Finding the share of Zr replaced by Sn that gives Zr3GeO8 (I-42m) a chosen density

For Zr3GeO8 (I-42m), the question is which share of Zr replaced by Sn gives a density of 6.9 g/cm³ within 0.1 g/cm³. It is answered with rigid-ion Morse calculations, run in LAMMPS. Runs are possible at 0, 33.3, 66.7 and 100 %, and not at any setting in between.

The first run, at 33.3 %, gives 6.3 g/cm³.

With the result too low and only one point so far, a second run at 100 % is needed. It yields 6.9 g/cm³.

Since this falls within the tolerance, the search is complete after two runs.